Reaching a target mean nearest-neighbour distance in Ni (fcc) by adjusting the biaxial strain in the (110) plane

At what biaxial strain in the (110) plane does the mean nearest-neighbour distance of Ni (fcc) come to 2.3950 Å, within 0.0010 Å? Calculations with LDA in GPAW 26.7.0 answer this. The available settings are limited to 0, +0.5, +1 and +1.5 %.

At 0 %, the first calculation yields 2.4203 Å. The first run already used a setting at one end of the range, and its result came out too high. That leaves only the settings on one side, so the next run uses +0.5 %, which gives 2.4114 Å. A straight line through the last two runs reaches the target at about +1.42 %. The nearest setting available is +1.5 %, which gives 2.3954 Å. The result falls within the tolerance, so the search is finished after three runs.